The target is a density of 5.860 g/cm³ for ZnCdSe2 (P3m1), within 0.030 g/cm³, and the setting to find is the pressure. The runs used PBEsol in VASP. Runs are possible only at 0, 2, 4 and 6 GPa.

At 0 GPa, the first run gives 5.523 g/cm³. The value so far is too low. Since pressure raises the density, the next run was 4 GPa, which gave 5.875 g/cm³. This lies within the tolerance of the target, which ends the search. An interpolation between the runs places exactly 5.860 g/cm³ at about 3.83 GPa.